### Tuning the volume per atom of AlGa3O6 (Cm) by pressure

The aim is to find the pressure at which AlGa3O6 (Cm) has a volume per atom of 10.783 Å³ to within 0.030 Å³. Each run is a GFN1-xTB calculation in tblite 0.8.0. Only 0, 2, 4 and 8 GPa can be used as settings for the runs.

The first run, at 0 GPa, gives 11.110 Å³. The search moves to 2 GPa, because the value is too high and pressure lowers the volume per atom. The result there is 10.930 Å³. A linear estimate from the last two points gives about 3.6 GPa. The closest setting available, 4 GPa, gives 10.763 Å³. With 10.763 Å³ at 4 GPa, the target of 10.783 Å³ is reached in three runs.